The question here: at what number of layers does the band gap of CdCl2 (R-3m) reach 3.7 eV, within 0.1 eV? We answer it with LDA calculations in Quantum ESPRESSO. The structures used here had already been relaxed with PBE+D3(BJ). Calculations can be done at 1, 2, 3 and 4 layers and at no other settings.

A first run at 4 layers comes out at 3.3 eV. We started at the edge of the range and landed too low. From here the search can only go one way, so we try 2 layers. This gives 3.5 eV. Still short of the target, so we push on to 1 layer, which gives 3.7 eV. That meets the target, so we stop after three runs.